Target: a mean nearest-neighbour distance of 2.1377 Å ± 0.0010 Å for BaAlGeH (P3m1). The setting varied is share of Ba replaced by Sr, and each run is a PBEsol calculation in VASP 6.6.1. The available settings are limited to 0, 33.3, 66.7 and 100 %.

The first run, at 100 %, gives 2.1218 Å. An undershoot at the very first run, which used the outermost setting, leaves a single direction open. Moving one step in that direction, to 66.7 %, gives 2.1303 Å. A straight line through the last two runs reaches the target at about 38 %. The nearest available setting is 33.3 %, which gives 2.1379 Å. This meets the target within the tolerance, and the search finished after three runs.

For reference, the runs are summarised below in the order in which they were performed.

```
share replaced (%),mean nearest-neighbour distance (Å)
100,2.1218
66.7,2.1303
33.3,2.1379
```